Goal: among 9 crystals of space group I4/mmm, one with a Fermi velocity of 3.437 ×10⁵ m/s, within 0.300 ×10⁵ m/s. I run PBE in ABINIT on the candidates one after the other. I used structures relaxed beforehand with PBEsol.

Known beforehand for all candidates: the mean atomic mass, as follows.

| candidate | mean atomic mass (u) |
|---|---|
| Si2Sn | 58.3 |
| CdAg2 | 109.4 |
| Hf2Ag | 155.0 |
| Hf2Cu | 140.2 |
| Hf2Cd | 156.5 |
| TiGa3 | 64.3 |
| Cu | 63.5 |
| Pt2Si | 139.4 |
| Hf2Au | 184.7 |

Among crystals of space group I4/mmm, a higher mean atomic mass has mostly gone with a lower Fermi velocity in earlier results, so I let that guide the choice.

1. I started with Hf2Cu and got 3.969 ×10⁵ m/s.
2. To bring the value down I chose Hf2Ag, whose mean atomic mass of 155.0 u is higher. Its result is 4.691 ×10⁵ m/s.
3. Hf2Ag went the wrong way, contrary to the rule of thumb. Clearly the mean atomic mass is not the only factor. To bring the value down I chose Hf2Cd, whose mean atomic mass of 156.5 u is higher. Its result is 3.407 ×10⁵ m/s.

Good enough: this crystal meets the target, and it took three runs.